We want to find the biaxial strain in the (001) plane at which Zn4CdTe5 (I-4m2) has a mean nearest-neighbour distance of 2.7082 Å, to within 0.0006 Å. The calculations use PBE in VASP 6.6.1. Only the settings 0, +0.5, +1 and +1.5 % can actually be computed here.

We start at 0 % and get 2.6995 Å.

We are too low at the moment. Recall that stretching a crystal usually moves its atoms apart. Following that, we try +0.5 % next, which gives 2.7037 Å.

Going by a straight line through the two latest runs, the target sits at about +1.04 %. We run at +1 % and obtain 2.7080 Å.

This lands close enough to 2.7082 Å, and we stop.

Here are all of these runs together, in the order in which we did them.

| strain (%) | mean nearest-neighbour distance (Å) |
|---|---|
| 0 | 2.6995 |
| 0.5 | 2.7037 |
| 1 | 2.7080 |